Finding the strain along [001] under uniaxial stress that gives Re2Mo2Se7S (Cm) a target density

Using VASP at the rev-vdW-DF2 level, we searched for the strain along [001] under uniaxial stress giving Re2Mo2Se7S (Cm) a density of 7.90 g/cm³, within 0.01 g/cm³. The settings open to us are limited to -1.6, -0.8, 0, +0.8 and +1.6 %.

The run at +0.8 % comes out at 7.87 g/cm³. Stretching a crystal usually lowers its density, as is well established. With the value too low, the search moves to -0.8 % and obtains 7.93 g/cm³. A straight line through the last two runs reaches the target at about 0.00 %. The nearest available setting is 0 %, which gives 7.90 g/cm³. That meets the tolerance, and the search finishes after three runs.